### Tuning the density of ZnSn3O4 (I4mm) by strain along [001] under uniaxial stress

For ZnSn3O4 (I4mm), the density should reach 5.95 g/cm³, give or take 0.01 g/cm³. The setting varied is the strain along [001] under uniaxial stress, and each run uses PBE+U+D3(BJ)-ATM in the unnamed code. Runs are available only at the following settings: -2, -1, 0, +1 and +2 %.

The first run, at +1 %, gives 5.79 g/cm³. Going to 0 % is the natural next step, because the value is too low and stretching a crystal usually lowers its density. The run at 0 % gives 5.85 g/cm³.

Drawing a straight line through the last two results puts the target near −1.7 %. The closest setting on offer is −2 %, and it gives 5.95 g/cm³. This result is close enough to the target of 5.95 g/cm³, and the search stops after three runs.